Calculations with PBE in VASP were made, one candidate at a time, to find which of 10 crystals that contain nitrogen reached a mean nearest-neighbour distance of 1.7366 Å, within 0.0200 Å.

Each candidate's mean atomic mass was available in advance and is shown in the table below.

| candidate | mean atomic mass (u) |
|---|---|
| Al5BN6 (P1) | 19.1 |
| Sc3Al2GaN6 (C2/m) | 28.5 |
| Zr3HfW2N6 (P-3m1) | 75.3 |
| Mg4Si2GeSnN8 (P1) | 28.5 |
| AlInB2N4 (P-4m2) | 27.4 |
| Sc3AlInN5 (Cm) | 34.7 |
| W5MoN6 (Pmm2) | 91.6 |
| AlIn3N4 (R3m) | 53.4 |
| HfCr2AlN4 (P2/m) | 45.7 |
| Nb4VN5 (P-6m2) | 49.3 |

Previous results for crystals that contain nitrogen indicated that the mean atomic mass and the mean nearest-neighbour distance mostly rose together, with a higher mean atomic mass usually meaning a larger mean nearest-neighbour distance. This informed the selection.

The calculation for Sc3Al2GaN6, the first candidate, gave 2.1303 Å. Since the result was too high, the next candidate was chosen with a lower mean atomic mass. This was Al5BN6 (19.1 u), which gave 1.7455 Å. It was thus the crystal the search had aimed at, and no further candidates were examined.